## A target density among crystals of space group P-4m2

Here there are 8 crystals of space group P-4m2, and the goal is the one whose density comes to 4.367 g/cm³, within 0.100 g/cm³. Each candidate is calculated separately with PBE+D4, using CP2K 2026.2.

For every candidate the mean atomic mass is already known, and here it is:

| candidate | mean atomic mass (u) |
|---|---|
| InBSb2 | 92 |
| MgHgS2 | 72 |
| Cu2BrN | 55 |
| Hg2SeS | 128 |
| Al2SbAs | 63 |
| HgZnTe2 | 130 |
| GaAlN2 | 31 |
| Rb3K3Ag2O2 | 62 |

So, going by earlier results for crystals of space group P-4m2, a higher mean atomic mass mostly means a higher density, and that is how the candidate is chosen. We start with MgHgS2, and its density comes out as 4.912 g/cm³. The value lies above the target. A crystal with a lower mean atomic mass should help, so Rb3K3Ag2O2 (62 u) is next, giving 3.100 g/cm³. Drawing a straight line through the last two points, the target should sit near a mean atomic mass of 69 u. The closest remaining candidate is Al2SbAs, at 63 u, which gives 4.013 g/cm³. If you put the results up on the board next to the rule that guided the search, they say the mean atomic mass of the crystal we are looking for ought to lie between 63 u and 72 u. When we check the candidates we have not tried yet, though, none of them lands in that range. The nearest result was 4.013 g/cm³, which came from Al2SbAs.